The density of states near the Fermi level of YAl3 (Cu3Au type) depends on the share of Al replaced by In. We look for the share of Al replaced by In at which it equals 0.311 states/eV per atom, within 0.005 states/eV per atom. All runs use r2SCAN in the unnamed plane-wave code. Only the settings 0, 16.7, 66.7, 83.3 and 100 % are available for the calculations.

A first calculation at 100 % yields 0.387 states/eV per atom. The first setting lies at the end of the range. Its value is too high. So the search continues on the one side that is left, with 83.3 %. This gives 0.382 states/eV per atom. The value moved toward the target without reaching it. So we go further, to 66.7 %. The result is 0.372 states/eV per atom. The last step went the right way, but not far enough. We continue to 16.7 %. This gives 0.309 states/eV per atom. That is close enough to 0.311 states/eV per atom. No further run is needed.